The question for Al2CO (P-6m2) is at which pressure its lattice parameter a reaches 3.3907 Å, within 0.0030 Å. We answer it with SevenNet-0+D3(BJ) calculations in SevenNet 0.13.0. Keep in mind that the calculations can only be done at 0, 3, 6 and 9 GPa.

The first run, at 0 GPa, gives 3.4385 Å. So far the result is too high. We know that pressure usually shortens the lattice parameters, so that points to 6 GPa as the next setting. It gives 3.3970 Å. Right direction, not enough distance. The next run is further on, at 9 GPa, and gives 3.3795 Å. This one does not converge on a setting. The target, 3.3907 Å, lies between what 6 GPa and 9 GPa give, and both are outside the tolerance. 6 GPa comes closest with 3.3970 Å. Linear interpolation suggests about 7.1 GPa would hit it.